We want to know at which biaxial strain in the (110) plane the volume per atom of RuO2 (rutile) comes to 10.177 Å³, give or take 0.040 Å³. The calculations were done with HSE06 in the unnamed plane-wave code. Keep in mind that we can run it at -1.5, 0, +1.5 and +3 %, and at no other setting.

At +3 %, the first calculation gave 10.692 Å³.

The value so far is too high. Since stretching a crystal usually gives it more volume, the next setting belongs on the side that corrects this, so I tried 0 %, which gives 10.204 Å³.

That meets the target within the tolerance, so there was no need to go further. In all, the search used two runs.